Finding the pressure that gives HgO2 (Pa-3) a chosen minimum optical phonon frequency

The question here is which pressure brings the minimum optical phonon frequency of HgO2 (Pa-3) to 26.05 cm⁻¹, with a tolerance of 1.00 cm⁻¹. The runs were done with HSE06 in the unnamed plane-wave code. Keep in mind that runs can be done only at 0, 5, 10 and 15 GPa.

We start at 0 GPa and obtain 50.80 cm⁻¹. An extreme setting was used first, and the result was too high. The remaining candidates all lie on one side of it. Next is 10 GPa, with a result of 37.81 cm⁻¹.

A straight line through the last two runs reaches the target at about 19.1 GPa. The nearest available setting is 15 GPa, which gives 26.45 cm⁻¹. At 15 GPa, the result of 26.45 cm⁻¹ meets the target of 26.05 cm⁻¹, after three runs.